## Which of the crystals of space group Cm has the wanted band gap

This search covers 11 crystals of space group Cm. The target is a band gap of 0.8 eV, within 0.1 eV, and each candidate gets its own TPSS run in VASP 6.6.1. The relaxed structures come from r2SCAN.

Each candidate's mean atomic mass is given here:

| candidate | mean atomic mass (u) |
|---|---|
| Sc2Al3InN6 | 31 |
| HfCu2HgSeS3 | 85 |
| Hf2Sn2S5O3 | 67 |
| Al3Ga2InAs5P | 62 |
| MgZnO2 | 30 |
| TiW3Si5 | 82 |
| AlGa5As2P4 | 54 |
| ZrW3Si5 | 87 |
| Si2Ge7Sn3 | 77 |
| MgZnCd2Se4 | 79 |
| HfW3Si5 | 97 |

We use a trend from earlier results for crystals of space group Cm: where the mean atomic mass is higher, the band gap is mostly smaller. The first candidate is Al3Ga2InAs5P. Its band gap comes out as 1.2 eV. Too high. Next is Si2Ge7Sn3, whose mean atomic mass is higher, at 77 u. The result is 0.0 eV. A straight line through the last two results puts the target at a mean atomic mass of about 67 u. Of the remaining crystals, Hf2Sn2S5O3 comes nearest (67 u). It gives 0.6 eV. The search ends without a match. The results so far and the search rule point to a mean atomic mass between 62 u and 67 u. No untried candidate lies in that range. The closest result was for Hf2Sn2S5O3, at 0.6 eV.